Runs with PBEsol in the unnamed plane-wave code are made on 13 silver-doped crystals, one candidate at a time, to find one with a substitution energy of 2.880 eV to within 0.100 eV. Earlier calculations give the following values of distance to the site's neighbours for the candidates.

```
candidate	crystal structure	defect	mean distance to neighbours (Å)
Ti	P6/mmm	Ag-doped, cell of 36 atoms	2.949
ZnCuS2	P3m1	Ag-doped, +2% biaxial strain in the (0001) plane, cell of 36 atoms	2.454
PtS	P4_2/m	Ag-doped, cell of 32 atoms	2.449
AlPt3	P4/mbm	Ag-doped, cell of 32 atoms	2.826
Pb2SeS	P4/mmm	Ag-doped, cell of 32 atoms	2.910
InNi	P6/mmm	Ag-doped, cell of 36 atoms	2.606
NaLiAl2O4	C2/m	Ag-doped, cell of 32 atoms	2.334
Ni2PtIrSi4	Pm	Ag-doped, cell of 32 atoms	2.660
Mg7ZnS8	Cmmm	Ag-doped, cell of 48 atoms	2.617
Li4MgHg2Ge	R3m	Ag-doped, cell of 32 atoms	2.753
MgCu3Se2S2	P3m1	Ag-doped, cell of 32 atoms	2.445
TaC	rock salt	Ag-doped, cell of 54 atoms	2.319
Y3Pt4	R-3	Ag-doped, cell of 28 atoms	2.898
```

Among silver-doped crystals, a larger distance to the site's neighbours has mostly gone with a lower substitution energy in earlier results. The search uses this as a guide. The first candidate is Ag-doped PtS, and its substitution energy comes out as 0.966 eV. Too low. Moving to a smaller distance to the site's neighbours, we try Ag-doped TaC (2.319 Å), which gives 5.819 eV. On a straight line through the last two results, the target would lie at a distance to the site's neighbours of roughly 2.398 Å. Among the remaining candidates Ag-doped MgCu3Se2S2 comes closest, with 2.445 Å. It gives 2.945 eV. That is the one. Three runs in all.